Which of the crystals of three elements has the wanted minimum direct gap?

Using HISS in the unnamed code, we calculate the minimum direct gap of 10 crystals of three elements one at a time until one reaches 4.63 eV, within 0.10 eV. The calculations start from crystal structures that r2SCAN has already relaxed.

We already know the mean atomic mass of every candidate, as the table shows.

```
candidate          mean atomic mass (u)
CdPbP2 (I-42d)                     95.4
GaCuO2 (R-3m)                      41.3
ZnCdSe2 (P3m1)                     83.9
Cd4Te3Se (P-4m2)                  113.9
LiNbO3 (R3c)                       29.6
CdGeP2 (I-42d)                     61.7
AlAgO2 (P6_3/mmc)                  41.7
GaInO3 (P6_3/mmc)                  46.5
BeHg2S3 (Imm2)                     84.4
MgGeP2 (I-42d)                     39.7
```

Earlier results on crystals of three elements point to a trend: where the mean atomic mass is higher, the minimum direct gap is mostly smaller. This trend guides the choice. First we calculate ZnCdSe2, which gives a minimum direct gap of 2.07 eV. The value is too low. Next comes AlAgO2, whose mean atomic mass of 41.7 u is lower, and it gives 4.78 eV. We fit a straight line to the last two results and read off a mean atomic mass of about 44.0 u. Next is GaInO3, whose mean atomic mass of 46.5 u is closest. It gives 4.60 eV. With this crystal the search is complete after three runs, since it is the one we are looking for.